Which of 14 films with (11-20) faces has a surface energy of 1.580 J/m², within 0.080 J/m²? The surface energy is calculated with MACE-MPA-0 in MACE 0.3.16, one candidate at a time. The mean nearest-neighbour distance of every candidate is known from previous calculations and is tabulated as follows.

| candidate | crystal structure | film | mean nearest-neighbour distance (Å) |
|---|---|---|---|
| GaIn3As4(11-20) | R3m | 4.3 Å | 2.55 |
| LiRh(11-20) | WC type | 6.6 Å | 2.59 |
| ZrHfSe4(11-20) | R-3m | 10.0 Å | 2.62 |
| Ni3N(11-20) | P6_322 | 11.5 Å | 1.85 |
| AlAuO2(11-20) | R-3m | 5.8 Å | 1.90 |
| CdS(11-20) | wurtzite | 8.3 Å | 2.52 |
| SnPb2Se3(11-20) | P-3m1 | 8.6 Å | 2.84 |
| GaBSb2(11-20) | P3m1 | 7.9 Å | 2.36 |
| WMoN(11-20) | R3m | 4.3 Å | 2.04 |
| Ta2C(11-20) | CdI2 type | 4.6 Å | 2.11 |
| In5AsP4(11-20) | R3m | 8.5 Å | 2.55 |
| ScAgS2(11-20) | R3m | 5.6 Å | 2.45 |
| HfCdO3(11-20) | R3c | 5.5 Å | 2.05 |
| Al4NiHg(11-20) | R-3m | 4.1 Å | 2.47 |

Previous calculations on films with (11-20) faces show a tendency for the surface energy to be lower when the mean nearest-neighbour distance is larger, and this informs the selection.

1. The search begins with Ta2C(11-20). Its surface energy is calculated as 3.046 J/m².
2. As the value is above the target, LiRh(11-20) is tried next, having a larger mean nearest-neighbour distance (2.59 Å). It yields 1.530 J/m².

This crystal fulfils the requirement. No further candidates are examined.